## Picking a crystal by its volume per atom from crystals that contain rhenium

Which of 10 crystals that contain rhenium has a volume per atom of 21.37 Å³, within 0.30 Å³? The volume per atom is calculated with rev-vdW-DF2 in Quantum ESPRESSO 7.5, one candidate at a time.

The mean atomic mass of each candidate, known beforehand, is listed below.

```json
[
  {"candidate": "ReMo3Te3S5", "structure": "P3m1", "mean atomic mass (u)": 84.8},
  {"candidate": "ReMoTe2Se2", "structure": "P-6m2", "mean atomic mass (u)": 115.9},
  {"candidate": "ReW2MoTe8", "structure": "Pmm2", "mean atomic mass (u)": 139.2},
  {"candidate": "ZrReTe2S2", "structure": "P-6m2", "mean atomic mass (u)": 99.5},
  {"candidate": "PtReSe4", "structure": "P2/m", "mean atomic mass (u)": 116.2},
  {"candidate": "ReTe2", "structure": "P6_3/mmc", "mean atomic mass (u)": 147.1},
  {"candidate": "Ti2ReWS8", "structure": "Pmm2", "mean atomic mass (u)": 60.2},
  {"candidate": "ReMo3Te4S4", "structure": "Pm", "mean atomic mass (u)": 92.7},
  {"candidate": "NbReS4", "structure": "P-6m2", "mean atomic mass (u)": 67.9},
  {"candidate": "ReMo3S8", "structure": "Pmm2", "mean atomic mass (u)": 60.9}
]
```

Among crystals that contain rhenium, a higher mean atomic mass has mostly gone with a larger volume per atom in earlier results, and the search uses this.

First run: ReMo3Te3S5, giving 20.14 Å³. The value falls short of the target, so the next candidate has a higher mean atomic mass. ZrReTe2S2, at 99.5 u, gives 22.75 Å³. From the last two results, a linear estimate puts the target near a mean atomic mass of 91.7 u. The next candidate is therefore ReMo3Te4S4, with 92.7 u. It gives 21.29 Å³. This crystal matches the target value 21.37 Å³, so the search stops after three runs.